## Matching a wanted change in volume per atom within a set of cerium-doped crystals

Among 11 cerium-doped crystals, we look for one with a change in volume per atom of 7.1 %, to within 0.2 %. Calculations use MACE-MPA-0 in MACE 0.3.16, one candidate per run.

Earlier calculations give the following values of distance to the site's neighbours for the candidates:

```
candidate   crystal structure                      defect  mean distance to neighbours (Å)
Si2GeSn3N8                 Pm  Ce-doped, cell of 28 atoms                            2.215
In2O3                    Ia-3  Ce-doped, cell of 40 atoms                            2.268
HfO2                 P4_2/nmc  Ce-doped, cell of 24 atoms                            2.259
Si2GeN4                    Pm  Ce-doped, cell of 28 atoms                            2.119
LaC2                   I4/mmm  Ce-doped, cell of 24 atoms                            2.773
Si5GeN8                   I-4  Ce-doped, cell of 28 atoms                            2.214
Mo                        bcc  Ce-doped, cell of 32 atoms                            2.797
Si3N4                   Fd-3m  Ce-doped, cell of 28 atoms                            2.203
Ge3N4                  P6_3/m  Ce-doped, cell of 28 atoms                            2.161
SrTiO3                 I4/mcm  Ce-doped, cell of 40 atoms                            2.174
Al3GaO6                    R3  Ce-doped, cell of 40 atoms                            2.276
```

The choice is guided by earlier results for cerium-doped crystals, where a larger distance to the site's neighbours mostly went along with a smaller change in volume per atom.

The calculation for Ce-doped SrTiO3, our first candidate, gives a change in volume per atom of 4.1 %. Because the result is too low, Ce-doped Si2GeN4 is calculated next. Its distance to the site's neighbours of 2.119 Å is smaller, and it yields 6.9 %. That matches the target within the tolerance. This crystal is the one we were looking for.